Calculations with rigid-ion Morse in LAMMPS 22 Jul 2025 were used to find at which biaxial strain in the (010) plane the strain normal to the plane of Mg3ZnO4 (Pmm2) came to 1.12 %, within 0.10 %. Runs were possible only at -1.5, -0.75, +0.75 and +1.5 %.

A first run was made at -0.75 %, giving 0.54 %. The value so far was too low. Since a crystal that is stretched in a plane usually gets thinner across it, the next run used -1.5 %, which gave 1.10 %. That value was close enough to 1.12 %, and the search stopped there, having taken two runs.